The bulk modulus is to be calculated with PET-OMat-S in UPET, one crystal at a time, until one of 9 crystals that contain carbon is found with a value of 190 GPa, within 5 GPa.

Earlier calculations give the formation energy for every candidate, as the following table shows.

| candidate | formation energy (eV/atom) |
|---|---|
| Si5SnC6 (R3) | −0.04 |
| Ti4VC5 (R-3m) | −0.80 |
| NiPd5C2 (C2) | 0.15 |
| Si2SnC3 (I-4m2) | 0.17 |
| Ga3InC3 (P-6m2) | 0.65 |
| V4WCN4 (P3m1) | −0.89 |
| TiNb2C3 (Immm) | −0.67 |
| TaNbC (P3m1) | −0.57 |
| Ti2AlMoC2 (P6_3mc) | −0.67 |

Among crystals that contain carbon, a higher formation energy has mostly gone together with a lower bulk modulus in earlier results. The search uses this as a guide.

We start with TiNb2C3. Its bulk modulus comes out as 278 GPa. The value is too high, so the search turns to a higher formation energy: Si5SnC6, at −0.04 eV/atom, gives 190 GPa. The deviation is within the tolerance. The crystal sought has therefore been found after two runs.